**The volume per atom of Cd4Te3Se (P3m1) as a function of biaxial strain in the (0001) plane, with a search for a target value**

Here I determine, with PET-OMAD-S calculations in UPET 0.3.1, the biaxial strain in the (0001) plane at which Cd4Te3Se (P3m1) has a volume per atom of 33.0 Å³ within 0.1 Å³. I can give results for -2, -1, 0, +1 and +2 % only, since these are the settings at which runs are possible.

Starting at 0 %, I get 32.7 Å³. The value so far is too low. Since stretching a crystal usually gives it more volume, I moved to +2 %, which gave 33.4 Å³.

A straight line through the last two runs reaches the target at about +0.9 %. The nearest available setting is +1 %, which gives 33.1 Å³. It meets the target of 33.0 Å³ within the tolerance, so I made no further runs.